Using WC in Quantum ESPRESSO 7.5, we look for the pressure that brings the mean nearest-neighbour distance of CuPt (P4/mmm) to 2.603 Å, within 0.002 Å. You may choose only among 0, 3, 6, 9 and 12 GPa, since no other settings can be run.

We start at 0 GPa. This gives 2.627 Å. At this point the value is too high. It is known that pressure usually brings the atoms closer together, so the search moves to 3 GPa. The result there is 2.614 Å. A linear estimate from the last two runs puts the target near 5.5 GPa. The nearest setting we can use is 6 GPa. It gives 2.603 Å. Since this is close enough to 2.603 Å, the search is complete.